## Biaxial strain in the (10-10) plane and the in-plane stress of La2O3 (P-3m1)

The task is to find the biaxial strain in the (10-10) plane that brings the in-plane stress of La2O3 (P-3m1) to -1.7 GPa. A deviation of up to 0.3 GPa is accepted. We use r2SCAN+D4 in the unnamed code. Only the settings -2.4, -1.2, +1.2 and +2.4 % are available for runs.

The first run, at +1.2 %, gives 1.4 GPa. The current result is too high. Because more stretching needs more tensile stress, the search turned to -2.4 %, which gave -3.3 GPa. The last two runs define a straight line. It meets the target near -1.2 %. The nearest setting we can use is -1.2 %, which gives -1.6 GPa. The result lies within the tolerance. No further runs are needed.